Our target is a density of 5.525 g/cm³ for MgTe2 (Pa-3), within 0.010 g/cm³. We vary the biaxial strain in the (111) plane and calculate each setting with PBEsol in VASP 6.6.1. Here the calculation accepts only a few settings, namely -1.5, 0, +1.5 and +3 %.

At 0 %, our first run yields 5.414 g/cm³. The value so far is too low. Since stretching a crystal usually lowers its density, we move to -1.5 %, which gives 5.519 g/cm³. The result matches 5.525 g/cm³ within the tolerance, which ends the search.